Which share of S replaced by Se gives PbS (rock salt) a density of 7.63 g/cm³, within 0.03 g/cm³? To find out, we ran PBE calculations in VASP at several settings. We were able to run the calculations at 0, 25, 50, 75 and 100 %, and at no other settings.

At 100 %, the starting point, the result is 7.89 g/cm³. The starting setting was at one end of the range, and the value it produced is too high. This leaves only settings on one side to try. We therefore continue with 50 %, which yields 7.61 g/cm³. The result is close enough to the target of 7.63 g/cm³, and the search stops after two runs.